# Determination of the biaxial strain in the (0001) plane that gives HgCdTe2 (P3m1) the required density

At which biaxial strain in the (0001) plane does HgCdTe2 (P3m1) attain a density of 6.762 g/cm³, within a tolerance of 0.009 g/cm³? Calculations with PET-MAD-S 1.6+D3(BJ) in UPET are used to answer this. The set of admissible settings is restricted to 0, +0.5, +1 and +1.5 %.

The first run, at 0 %, gives 6.790 g/cm³. At this stage the result is too high. It is known that stretching a crystal usually lowers its density. The search therefore moves to +1 %, where the calculated value is 6.705 g/cm³. Fitting a straight line to the two most recent runs gives an estimate of about +0.33 %. The nearest setting that can be used is +0.5 %, where the result is 6.747 g/cm³. For the neighbouring settings 0 % and +0.5 %, the calculated values enclose the target of 6.762 g/cm³. Neither is within the tolerance, so the search closes without a result. The closest value, 6.747 g/cm³, belongs to +0.5 %, and a linear estimate places the target near +0.33 %.